The aim is the strain along [001] under uniaxial stress at which InH2F (P4/mmm) has a transverse strain of 0.06 %, to within 0.01 %. Calculations use r2SCAN in VASP. Only the settings -1.5, -0.75, +0.75 and +1.5 % are available for calculation, and no values in between can be run.

At -1.5 %, the first calculation gives 0.13 %.
It is known that a crystal that is stretched in one direction usually shrinks across it. Because the current value is too high, the next run used -0.75 % and obtained 0.06 %.
That result is within the tolerance, and the search stops after two runs.